The aim was to find, among 11 crystals of 5 elements, one whose formation energy is −2.82 eV/atom to within 0.09 eV/atom, calculating candidates one after another with PBE in VASP 6.6.1. For each candidate the volume per atom is already known from earlier calculations:

```
candidate              volume per atom (Å³)
LaTiAlPbO6 (F-43m)                    11.77
Ga5InSb3AsP2 (Cm)                     26.67
Ca2Cd2SbAsI2 (Fmm2)                   42.38
ZrAlAg2BO6 (R3m)                      13.42
Fe2CoNi2Pd2Pt (Pmmm)                  13.01
Zr4HfTi2NbSi8 (Pm)                    16.70
ZrHfTi3W3Si8 (Pmm2)                   15.72
LaNbAlPbO6 (F-43m)                    12.33
Mg4Cd2P2I5Cl (I4/mmm)                 27.91
Zr3Si4SnS2O14 (Pm)                    12.91
MgZnCd2Te3Se (Pm)                     32.27
```

Earlier results for crystals of 5 elements show that those with a larger volume per atom mostly have a higher formation energy, which guides the choice among these candidates.

The first candidate is ZrAlAg2BO6, whose formation energy comes out as −1.95 eV/atom. The result exceeds the target, so the next choice was LaTiAlPbO6, with its smaller volume per atom of 11.77 Å³. It gives −2.79 eV/atom. With this the target of −2.82 eV/atom is met within the tolerance, and this crystal is the answer.